A crystal with a prescribed effective electron mass from among crystals of four elements

Which of 9 crystals of four elements reaches an effective electron mass of 0.77 mₑ, within 0.02 mₑ? To answer this, I computed the effective electron mass of one candidate at a time with PBE in VASP. The structures used here had been relaxed with LDA in advance.

The following table gives the previously calculated minimum direct gap for each candidate.

| candidate | structure | minimum direct gap (eV) |
|---|---|---|
| Ca2TaBiO6 | I4/m | 2.41 |
| HfSiSnO6 | P2 | 3.71 |
| LuAl2BiO6 | P4/mmm | 3.01 |
| YScInN3 | C2/m | 1.06 |
| MgCd4SeS4 | I-4m2 | 1.35 |
| ScGaInN3 | C2/m | 1.88 |
| TaPb2BiO6 | I4/m | 1.80 |
| LuSc2BiO6 | P4/mmm | 1.41 |
| MgZn3Hg2Se6 | P31m | 0.71 |

Earlier results for crystals of four elements show that those with a larger minimum direct gap mostly have a larger effective electron mass. I used this trend to guide the choice of candidates. My first calculation was for YScInN3, giving 0.30 mₑ. The result lies below the target, which calls for a larger minimum direct gap. I took LuAl2BiO6, at 3.01 eV, and its calculation gave 0.33 mₑ. Since the result is below the target, the next candidate was HfSiSnO6, with a larger minimum direct gap of 3.71 eV. This gave 0.76 mₑ. This agrees with 0.77 mₑ within the tolerance, so no further candidates needed to be examined.